At which pressure does the basal-plane thermal expansion coefficient at 300 K of ZnS (wurtzite) come to 2.4 ×10⁻⁶/K, within 0.3 ×10⁻⁶/K? I answered this with calculations using PET-OMAD-S in UPET 0.3.1. Only 0, 2.5, 5 and 7.5 GPa can be used as settings.

I started at 0 GPa, which gives 8.6 ×10⁻⁶/K. First run: an extreme setting, and the value is too high. There is nothing further out in that direction, so the search moves the other way. 2.5 GPa gives 2.4 ×10⁻⁶/K. That is close enough to the target of 2.4 ×10⁻⁶/K, and no further runs were needed.